## Matching a target band gap in ZnCdHg2Te4 (Pmm2) by varying the strain along [001] under uniaxial stress

We want to find the strain along [001] under uniaxial stress at which ZnCdHg2Te4 (Pmm2) has a band gap of 0.382 eV, allowing a tolerance of 0.005 eV. The calculations use LAK in VASP 6.6.1. The geometries were taken from an earlier relaxation with r2SCAN. Only the settings -2.4, -1.2, 0, +1.2 and +2.4 % were available for the runs.

The initial setting is +1.2 %, and it gives 0.411 eV. This is too high, and a single run does not show which way to go. A second run at −1.2 % gives 0.466 eV. Drawing a straight line through the two most recent points gives roughly +2.5 % for the target. The closest setting we can use is +2.4 %, and it yields 0.380 eV. The result is close enough to the target of 0.382 eV, and the search stops after three runs.